This entry searches 10 crystals of four elements for an effective hole mass of 1.575 mₑ, allowing a deviation of 0.100 mₑ. Each candidate is calculated separately with PBE+D3(BJ) in GPAW. Previous calculations have established the minimum direct gap of all candidates. The values are collected in the table that follows.

```
candidate    structure  minimum direct gap (eV)
LiYPCl             R3m                      2.3
Zr2Hf2Se3S5         Cm                      0.4
AsPI4N2             Cm                      1.3
HfPtSe3S            Cm                      1.0
ZrHfSe2S2         P2/m                      0.6
AsPN2Cl4            Cm                      3.0
ZnCd2SnO4         Pmm2                      1.6
Ga4Te2SeS           Pm                      0.6
Al2GaAs2P        I-4m2                      1.4
AlCuI3Br            Cm                      0.9
```

Among crystals of four elements, a larger minimum direct gap has generally gone together with a larger effective hole mass in earlier results, and the search makes use of this. For Zr2Hf2Se3S5, the first candidate, the calculation yields 0.328 mₑ. A larger minimum direct gap is called for, as the last value was too low. For AsPI4N2, with a minimum direct gap of 1.3 eV, the calculation gives 1.401 mₑ. A straight line through the last two results places the target at a minimum direct gap of about 1.4 eV. Of the remaining candidates, Al2GaAs2P comes nearest (1.4 eV), and it gives 0.226 mₑ. The outcome for Al2GaAs2P departs from what the minimum direct gap would suggest, moving away from the target. With this in mind, the search is continued. Since the value is too low, LiYPCl is calculated next, its minimum direct gap (2.3 eV) being larger. The result is 1.599 mₑ. This value agrees with the target of 1.575 mₑ within the tolerance, so this crystal is the one sought.